LiI (rock salt): the pressure for a given elastic constant C11

This search looks for the pressure that gives LiI (rock salt) an elastic constant C11 of 69.79 GPa ± 3.00 GPa. The runs are made with PBEsol in VASP. Results can be obtained at 0, 1.5, 3 and 6 GPa only.

The search starts at 0 GPa. The result is 42.85 GPa. The first run used a setting at one end of the range. Its value was too low. Only settings on one side remain. The next run uses 1.5 GPa. It gives 56.90 GPa. The linear estimate from the last two runs is about 2.9 GPa. The next run uses the nearest available setting, 3 GPa, and gives 70.29 GPa. This lies within the tolerance. The search ends after three runs.